At which biaxial strain in its plane does the band gap of WS2 (single layer) reach 1.824 eV, within 0.020 eV? This is determined here through GFN1-xTB calculations in tblite 0.8.0. Calculations are available only at the following settings: -0.75, 0, +0.75 and +1.5 %.

At 0 %, the initial calculation yields 2.159 eV. Being too high, the result calls for a second run to establish the direction. At +1.5 %, the value is 1.811 eV. The search is complete after two runs: +1.5 % gives 1.811 eV, meeting the target.